### Finding the right pressure for the volume per atom of SrF2 (fluorite)

The volume per atom of SrF2 (fluorite) should come to 16.1 Å³, within 0.1 Å³. The question is which pressure achieves this, and PBE+D4 calculations in VASP 6.6.1 settle it. Runs were possible at a fixed set of values, namely 0, 2, 4, 6 and 8 GPa.

A first run at 0 GPa returns 16.6 Å³. The value stands too high at this point. Because pressure lowers the volume per atom, the right move is clear. The search goes to 2 GPa. There it finds 16.1 Å³. That counts as a match for 16.1 Å³. The search stops after two runs.